At which pressure does the volume per atom of Ba3ZrTi2O9 (Pmm2) come to 13.67 Å³? The tolerance is 0.06 Å³. Runs are done with r2SCAN in VASP. Calculations can be done for 0, 4, 8 and 16 GPa and for no other settings.

Starting point: 8 GPa. Result: 13.02 Å³. The value so far is too low. It is known that pressure lowers the volume per atom. So the next setting is 0 GPa. It gives 13.68 Å³. This lies within the tolerance. The search ends.